### Band gap among crystals of three elements

The target is a band gap of 1.3 eV, within 0.1 eV. The candidates are 8 crystals of three elements. They are calculated one after the other with G0W0@PBE in VASP. The geometries used here were relaxed with r2SCAN+D3(BJ) first. The mean atomic mass is known for every candidate. It is given below:

```
candidate  structure  mean atomic mass (u)
In2SeS         P-3m1                    85
ZrSnS4         P-3m1                    56
Ga2SeS         P-3m1                    63
HfPtSe4         P2/m                   115
Al2TeSe       P6_3mc                    65
SnSeS         P6_3mc                    77
ScInSe3         P3m1                    79
Al2SeS         P-3m1                    41
```

The choice is guided by earlier results. For crystals of three elements, a higher mean atomic mass mostly means a smaller band gap.

We start with ScInSe3, which gives 1.9 eV. Too high. Next comes HfPtSe4, whose mean atomic mass is higher at 115 u. Its result is 0.8 eV. This is too low. The next candidate should have a lower mean atomic mass. In2SeS, at 85 u, gives 1.3 eV. The result matches the target within the tolerance. The search ends with this crystal after three runs.